Among 11 films with (010) faces, one is sought whose ionisation energy equals 5.24 eV to within 0.20 eV. Candidates are calculated one by one with r2SCAN in the unnamed code.

Earlier calculations provide the following band gap for the candidates.

| candidate | crystal structure | film | band gap (eV) |
|---|---|---|---|
| Ga2O3(010) | Pbcn | 5.0 Å | 1.80 |
| Na3Ag2Cl5(010) | Immm | 8.3 Å | 2.76 |
| SrN6(010) | Fddd | 5.7 Å | 4.35 |
| Cd4PbS5(010) | C2/m | 5.8 Å | 0.22 |
| CaF2(010) | Pnma | 8.9 Å | 7.27 |
| Y2ScGaN4(010) | Cm | 8.1 Å | 0.94 |
| AlGa3P2N2(010) | Cm | 5.3 Å | 1.23 |
| Mg2ZnO3(010) | Immm | 8.6 Å | 3.13 |
| YGaIn2N4(010) | Cm | 5.4 Å | 0.80 |
| HfSiO4(010) | Cmmm | 6.5 Å | 2.66 |
| Sc3AlN4(010) | C2/m | 7.8 Å | 0.94 |

In earlier results for films with (010) faces, the band gap and the ionisation energy mostly rise together: a larger band gap comes with a higher ionisation energy. The search uses this.

1. Starting with CaF2(010), the result is 7.96 eV.
2. The value lies above the target. Next comes Mg2ZnO3(010), which has a smaller band gap, namely 3.13 eV, and gives 5.14 eV.

The result matches the target of 5.24 eV within the tolerance. This crystal is the one looked for.